The search described below seeks the strain along [001] under uniaxial stress at which LaGaO3 (Imma) has a mean nearest-neighbour distance of 2.0837 Å, within 0.0009 Å, with every run done with PBE+D3 in CP2K 2026.2. Runs are available at -1.5, -0.75, 0, +0.75 and +1.5 % and at no other settings, which means the setting in question can only be one of these.

The initial run is made at 0 % and gives 2.0787 Å.

It is known that stretching a crystal usually moves its atoms apart. With the current value too low, this pointed the search toward +0.75 %, and the run there gave 2.0834 Å.

Since the value is within the tolerance, the search ends at this run, having used two runs in total.